This page tracks a search through 11 crystals of two elements for a minimum direct gap of 1.22 eV within 0.10 eV, with each candidate calculated separately in SIESTA 5.4.2 at the LDA level. Each candidate's mean atomic mass is known in advance, as shown in the following table.

```
candidate  structure  mean atomic mass (u)
WO3        ReO3 type                 57.96
CO2           P6_222                 14.67
MgCl2           Pnnm                 31.74
Li2O           Pn-3m                  9.96
TiO2          P3_221                 26.62
CuI           P4/nmm                 95.22
RuP2            Pnnm                 54.34
MoO2             R3m                 42.65
BaTe       rock salt                132.47
SiC             P3m1                 20.05
GaP             R-3m                 50.35
```

The choice is guided by a pattern seen in earlier results for crystals of two elements: a higher mean atomic mass mostly comes with a smaller minimum direct gap.

For RuP2, the first candidate, the calculation yields 0.97 eV. Below target. A candidate with a lower mean atomic mass is taken: MoO2, mean atomic mass = 42.65 u, giving 1.35 eV. Drawing a straight line through the two latest results suggests a mean atomic mass of roughly 46.65 u. The closest remaining crystal is GaP, at 50.35 u, which yields 1.20 eV. This crystal therefore fulfils the search, which ends after three runs.